The aim of this series is to determine at which strain along [110] under uniaxial stress the volume per atom of TiVO4 (P-42_1m) reaches 10.10 Å³, within 0.02 Å³. Calculations with PBEsol in the unnamed plane-wave code are used to answer this. Only the settings -3, -1.5, 0, +1.5 and +3 % are open to calculation in the present work.

The initial run was made at 0 % and produced 9.98 Å³.

The value obtained so far is too low. Since stretching a crystal usually gives it more volume, the next run was made at +1.5 %, which gives 10.09 Å³. This value agrees with the target of 10.10 Å³ within the tolerance, and the search ends here.